# Which of the crystals of space group P-6m2 has the wanted density

We search 12 crystals of space group P-6m2 for one with a density of 4.2 g/cm³. A deviation of up to 0.2 g/cm³ is accepted. Each candidate is calculated in turn with rVV10 in the unnamed plane-wave code.

The mean atomic mass of all candidates is already available. It is listed below.

\begin{tabular}{lr}
\hline
candidate & mean atomic mass (u) \\
\hline
B2AsN & 28 \\
ReAsBr & 114 \\
ScPbPI2 & 107 \\
ZnSnS2 & 62 \\
GeSiC2 & 31 \\
TaMoS4 & 68 \\
MgPbS2 & 74 \\
KGaSeS & 55 \\
Ga2NCl & 47 \\
WMoTe2Se2 & 115 \\
TiSnS4 & 49 \\
WTeS & 114 \\
\hline
\end{tabular}

Earlier results for crystals of space group P-6m2 show a pattern. Those with a higher mean atomic mass mostly have a higher density. This guides our choice among them.

The first crystal tried is Ga2NCl. The result is 3.8 g/cm³.

Since the result is too low, the next candidate has a higher mean atomic mass. It is KGaSeS, whose mean atomic mass is 55 u. The calculation gives 3.1 g/cm³.

The result for KGaSeS is further from the target than before. This runs against the rule of thumb. Other factors besides the mean atomic mass play a part. The search continues. Since the result is too low, the next candidate has a higher mean atomic mass. It is MgPbS2, whose mean atomic mass is 74 u. The calculation gives 4.1 g/cm³.

This value is close enough to 4.2 g/cm³. The search is complete after three runs.